# Going through crystals of three elements to match a formation energy

The goal is to find, among 15 crystals of three elements, one with a formation energy of -3.122 eV/atom to within 0.100 eV/atom. We compute the formation energy candidate by candidate, using PBEsol in Quantum ESPRESSO 7.5.

Here is the mean atomic mass of each candidate, which is already known:

```
candidate         structure  mean atomic mass (u)
YIn2Ru3              P6/mmm                103.63
Au2BrCl                Amm2                127.32
YScO3      cubic perovskite                 36.37
MgZn2Te3               P3m1                 89.64
Si2SnO6                  C2                 30.10
Mg3FeF8                Cmmm                 23.40
MgNi2O3               P-3m1                 31.61
Au2MoO4              spinel                 79.13
Ba3GaO5              I4/mcm                 62.41
ScGe3B3                 R3m                 42.18
HgZnTe2                R-3m                130.29
Si2GeSn                Pmm2                 61.88
Ga5Sb4As                R3m                 91.06
Al5As2P3                 C2                 37.77
NbVC2                  C2/m                 41.97
```

So for crystals of three elements, earlier results say the mean atomic mass and the formation energy mostly rise together. A higher mean atomic mass tends to mean a higher formation energy, and we pick on that basis.

The first candidate is Au2BrCl, and it gives 0.073 eV/atom.

The value is too high. A crystal with a lower mean atomic mass is taken next, MgNi2O3 (31.61 u), and gives -1.284 eV/atom.

The result exceeds the target, and the search turns to a lower mean atomic mass. The choice is Mg3FeF8, at 23.40 u, which yields -3.110 eV/atom.

This is the crystal that meets -3.122 eV/atom, and we stop.